## Exercise: finding a target maximum zone-centre phonon frequency without LO shift among crystals of four elements

Using VASP with PBEsol, we calculate the maximum zone-centre phonon frequency without LO shift of 11 crystals of four elements, one at a time, looking for a value of 620.44 cm⁻¹ within 30.00 cm⁻¹.

Earlier calculations give the bulk modulus of each candidate, as listed in the table below.

```
candidate    structure  bulk modulus (GPa)
CsRbGe2I6           Pm                 8.5
SrMg2AlIn         I4mm                40.2
ZrInAgTe3       P2_1/m                32.8
SrMnSeO6          P312               115.9
YScIn2N4          P2/m               183.1
GaIn2AsP2        I-4m2                67.4
AlGaB2As4        P-42m                95.9
Al2Ga2SbAs3        R3m                65.2
NaNdMgHg         F-43m                30.8
CaScGeH          P-6m2                58.6
Ba2LaTaO6        Fm-3m               136.4
```

For crystals of four elements, previous calculations suggest that the bulk modulus and the maximum zone-centre phonon frequency without LO shift tend to rise together. We choose the next candidate on that basis. We start with Ba2LaTaO6. Its maximum zone-centre phonon frequency without LO shift is calculated to be 821.32 cm⁻¹. To bring the value down, we pick a crystal with a lower bulk modulus: AlGaB2As4, at 95.9 GPa. This gives 605.72 cm⁻¹. That matches the target of 620.44 cm⁻¹ within the tolerance, and the search is complete after two runs.